**Finding the biaxial strain in the (0001) plane at which Nb4PC2S (P-6m2) reaches a target mean nearest-neighbour distance**

The mean nearest-neighbour distance of Nb4PC2S (P-6m2) should come to 2.315 Å, within 0.002 Å. Calculations in SevenNet with SevenNet-l3i5 show at which biaxial strain in the (0001) plane this happens. Runs are possible only at -2.4, -1.2, 0, +1.2 and +2.4 %.

We start at 0 % and get 2.322 Å. The value so far is too high. Since stretching a crystal usually moves its atoms apart, the next run uses -1.2 %. It gives 2.314 Å.

With this result inside the tolerance, the search ends. It takes two runs in all. Between the runs, an interpolation puts exactly 2.315 Å at about -1.05 %.